**On the choice of strain along [100] under uniaxial stress that gives Ge4TeSe2S (Pm) a desired volume per atom**

Calculations with rev-vdW-DF2 in VASP are used to determine the strain along [100] under uniaxial stress at which Ge4TeSe2S (Pm) attains a volume per atom of 24.393 Å³, to within 0.010 Å³. Only the settings -1.5, -0.75, 0, +0.75 and +1.5 % are open to calculation, which means that the value in question has to be located within this fixed set.

Starting at 0 %, one obtains 24.259 Å³. It is known that stretching a crystal usually gives it more volume. With the current value too low, this fixes the side on which the search must continue, and the run with +0.75 % returned 24.327 Å³. On a linear estimate based on the last two runs the target lies at roughly +1.48 %. Of the settings available, +1.5 % comes closest, and there the result is 24.392 Å³. The value is within the tolerance, so the search stops at this point.